Density of W3MoSe6S2 (Pm) tuned by strain along [010] under uniaxial stress

Aim of this series: the strain along [010] under uniaxial stress giving W3MoSe6S2 (Pm) a density of 8.624 g/cm³ within 0.010 g/cm³, found from runs with LDA in SIESTA. The runs were limited to -1.5, 0, +1.5 and +3 %. No other settings were possible.

The series began at 0 %, with a result of 8.545 g/cm³. Since the value was too low and stretching a crystal usually lowers its density, the setting was moved to −1.5 %. That run gave 8.627 g/cm³.

That met the target within the tolerance. The search was closed after two runs. For exactly 8.624 g/cm³, interpolation between the runs gave a setting of about −1.45 %.